## Tuning the band gap of WMoTeSe3 (P3m1) by strain along [11-20] under uniaxial stress

To find the strain along [11-20] under uniaxial stress at which the band gap of WMoTeSe3 (P3m1) comes to 1.213 eV within 0.008 eV, we ran GLLB-SC calculations in GPAW 26.7.0. Structure relaxation had been done in advance, with rev-vdW-DF2. Calculations could be set up at -2.25, -1.5, -0.75 and 0 % and at no other settings.

Starting at -1.5 %, we obtained 1.192 eV. The value fell short of the target. To find the direction, we added a run at -2.25 % and obtained 1.213 eV. It lay within the tolerance, and the search stopped there.